The task is to find the biaxial strain in the (110) plane at which AlAs (zinc blende) has an in-plane stress of -1.22 GPa. A deviation of 0.30 GPa is allowed. Each run uses r2SCAN in VASP. The runs are limited to -1.6, -0.8, +0.8 and +1.6 %.

We begin with +0.8 %. This gives 1.29 GPa. The last result was too high. The next step follows from the fact that more stretching needs more tensile stress. We therefore try -1.6 %. The run gives -2.67 GPa. A linear estimate from the last two runs points to about -0.72 %. We take the nearest setting, -0.8 %. The result is -1.32 GPa. This result matches -1.22 GPa within the tolerance. So the search is complete.